A search was made for the biaxial strain in the (010) plane at which the density of NiPtSiGe (Pm) equals 10.22 g/cm³ to within 0.01 g/cm³, using MACE-MPA-0 as implemented in MACE. Only the settings -1.5, -1, -0.5 and 0 % can be examined, as the runs are restricted to these values.

Starting at 0 %, the calculation gives 10.16 g/cm³. It is known that stretching a crystal usually lowers its density. As the result so far was too low, the search continued with -0.5 %, yielding 10.19 g/cm³.

A straight line through the last two results reaches the target at about -1.00 %. The nearest available setting is -1 %, which gives 10.22 g/cm³. This is close enough to the target of 10.22 g/cm³, and the search ended after three runs.